Search of films with (11-20) faces for a wanted electron affinity

The question is which of 9 films with (11-20) faces has an electron affinity of 4.1 eV, within 0.1 eV. The electron affinity is calculated with PBEsol in SIESTA, one candidate at a time.

The table below lists the band gap of each candidate, as known from earlier calculations.

| candidate | crystal structure | film | band gap (eV) |
|---|---|---|---|
| Si2GeSnC2(11-20) | P3m1 | 3.5 Å | 0.563 |
| Cs2PtC2(11-20) | P-3m1 | 8.6 Å | 0.872 |
| Al5Sb3As2(11-20) | – | 11 Å, As at the surface | 1.256 |
| LaYO3(11-20) | P-3m1 | 7.6 Å | 3.195 |
| Si3Ge(11-20) | R3m | 3.9 Å, H-capped | 2.095 |
| AlAs(11-20) | wurtzite | 8.0 Å | 1.665 |
| GaIn3N4(11-20) | R3m | 5.2 Å | 0.538 |
| RbBrO3(11-20) | R3m | 6.1 Å | 3.926 |
| GaAlAs2(11-20) | R3m | 8.0 Å | 1.049 |

Earlier results for films with (11-20) faces show that those with a larger band gap mostly have a smaller electron affinity, which helps guide the choice. The first candidate is Al5Sb3As2(11-20), and its electron affinity comes out as 3.9 eV. Since the result is below the target, I picked GaAlAs2(11-20), with a smaller band gap of 1.049 eV, and got 4.1 eV. This crystal matches 4.1 eV within tolerance, which ends the search.